### Screening crystals that contain magnesium by effective electron mass

Calculations with Quantum ESPRESSO 7.5, using PBE, are performed candidate by candidate in order to find which of 10 crystals that contain magnesium has an effective electron mass of 0.428 mₑ, within 0.010 mₑ.

Earlier calculations give the band gap of each candidate, as listed in the table below.

| candidate | band gap (eV) |
|---|---|
| Mg3ZnCdO5 (Cm) | 1.570 |
| MgH2SeO5 (C2/c) | 3.461 |
| MgCd3S4 (P-4m2) | 1.441 |
| Na2MgSi2O6 (R-3) | 3.195 |
| MgZnSeS (Pmm2) | 1.969 |
| MgSiO3 (P2_1/c) | 4.688 |
| MgAl2SiO6 (P-6m2) | 1.446 |
| Mg2ZnGeO4 (R3m) | 1.710 |
| Mg2SiSnO6 (R3) | 3.385 |
| MgZrO3 (cubic perovskite) | 0.703 |

The choice is guided by earlier results for crystals that contain magnesium, in which the effective electron mass is mostly larger where the band gap is larger.

First in line is MgH2SeO5, with a calculated effective electron mass of 0.574 mₑ.

Being too high, the result points towards a smaller band gap. The choice falls on MgZnSeS (1.969 eV), which gives 0.179 mₑ.

A linear estimate places the target at a band gap of about 2.910 eV, and the remaining candidate nearest to it is Na2MgSi2O6, whose band gap is 3.195 eV. Its result is 0.434 mₑ.

This crystal therefore meets the requirement, and the search is complete.